Question: at which biaxial strain in the (0001) plane does the volume per atom of Nb2V3Mo (R-3m) reach 15.088 Å³, within 0.020 Å³? Calculations with PBEsol in the unnamed code answer it. Settings are limited to -3, -2, -1 and 0 %.

At 0 %, the first run gives 15.239 Å³. Stretching a crystal usually gives it more volume. With the current value too high, the next setting is −1 %, which yields 15.098 Å³. The result is within tolerance, which ends the search after two runs.